Among 11 crystals of space group P4/mmm that contain oxygen, we searched for one with a density of 10.058 g/cm³, within 0.200 g/cm³, calculating one candidate at a time with UPET at the PET-OMAD-S+D3(BJ) level. The following table lists the mean atomic mass, already known, for each of the candidates.

\begin{tabular}{lr}
\hline
candidate & mean atomic mass (u) \\
\hline
Ba2ZrTiO6 & 51 \\
MgZnO2 & 30 \\
KLaTi2O6 & 37 \\
Ba2HfTiO6 & 60 \\
Sr2TiSnO6 & 44 \\
TaAlPb2O6 & 72 \\
Ba2HfPbO6 & 76 \\
Mg3ZnO4 & 25 \\
Zr3HfO8 & 48 \\
Sr2SO & 56 \\
Ba2TiSnO6 & 54 \\
\hline
\end{tabular}

Since earlier results for crystals of space group P4/mmm that contain oxygen show that a higher mean atomic mass mostly goes with a higher density, the candidates are chosen with this in mind. We began with Zr3HfO8, whose density comes out as 7.580 g/cm³. As the result is too low, TaAlPb2O6 was taken next because of its higher mean atomic mass, 72 u, and it gives 9.995 g/cm³. This crystal is therefore the one that was looked for, and the search ends after two runs.